**Crystals that contain niobium: search by density of states near the Fermi level**

Among 13 crystals that contain niobium, we look for a density of states near the Fermi level of 0.486 states/eV per atom, within 0.030 states/eV per atom. One candidate at a time, PBEsol calculations in CP2K give the density of states near the Fermi level.

Previous calculations supply the mean nearest-neighbour distance for all candidates. We list them here.

| candidate | mean nearest-neighbour distance (Å) |
|---|---|
| Ta2NbCN2 (Pm) | 2.0786 |
| Sr2NbSbO6 (P4/mmm) | 2.2136 |
| NbMo2 (CdI2 type) | 2.7466 |
| ZrNbCN (P4/mmm) | 2.2561 |
| TiNbMo2 (F-43m) | 2.7465 |
| TaNbMo2P4 (P3m1) | 2.4807 |
| NbW3 (Ama2) | 2.6050 |
| NbB (Cmcm) | 2.1440 |
| Nb2W3 (Fmmm) | 2.7359 |
| NbS (zinc blende) | 2.3655 |
| TaNbIr6 (P-6m2) | 2.7217 |
| TiNbSiGe (Pmmm) | 2.6228 |
| Nb2AlC (P6_3/mmc) | 2.3436 |

The choice of candidates follows earlier results for crystals that contain niobium, in which those with a larger mean nearest-neighbour distance mostly show a higher density of states near the Fermi level.

First comes TaNbIr6, with a result of 0.353 states/eV per atom.

Since the value is too low, we try TiNbMo2, which has a larger mean nearest-neighbour distance (2.7465 Å). It gives 1.030 states/eV per atom.

This is too high, so we move to a crystal with a smaller mean nearest-neighbour distance: Nb2W3, with 2.7359 Å. It gives 0.498 states/eV per atom.

This crystal matches the target of 0.486 states/eV per atom, and the search ends.